**Searching crystals of space group Cm for a target volume per atom**

The target is a volume per atom of 23.8 Å³, within 0.6 Å³. There are 13 crystals of space group Cm to choose from. Candidates are calculated one by one, using CHGNet 0.3.0 in the chgnet package.

The table lists the mean atomic mass of each candidate. These values are already known.

| candidate | mean atomic mass (u) |
|---|---|
| AlBN2 | 16 |
| Sc2AlGaN4 | 30 |
| Ge2TeSe | 88 |
| Ge2Sb2Te5 | 114 |
| MgCdCu4O6 | 41 |
| Si6GeC5 | 25 |
| AlIn3P4 | 62 |
| ZrHfCN | 74 |
| Hf2TiVO8 | 49 |
| MgCdCo4O6 | 39 |
| SiGe | 50 |
| Li4Nb4SO7 | 34 |
| MgZn3O4 | 36 |

Among crystals of space group Cm, a higher mean atomic mass mostly goes with a larger volume per atom. Earlier results show this. We use it to pick the next candidate.

1. Start with Sc2AlGaN4. The calculation gives 10.4 Å³.
2. Too low. The next candidate needs a higher mean atomic mass. That is ZrHfCN, at 74 u. Its result is 12.4 Å³.
3. The value is too low. The next crystal, Ge2Sb2Te5, has a higher mean atomic mass: 114 u. It gives 31.3 Å³.
4. A linear estimate from the last two results gives a mean atomic mass of about 98 u. Ge2TeSe is nearest among those left. Its mean atomic mass is 88 u, and it gives 26.1 Å³.

In all, four runs were made. None of them gave the wanted crystal. By the rule that guided the search, its mean atomic mass should be between 74 u and 88 u. No untried candidate has a mean atomic mass in that range. The closest value, 26.1 Å³, was found for Ge2TeSe.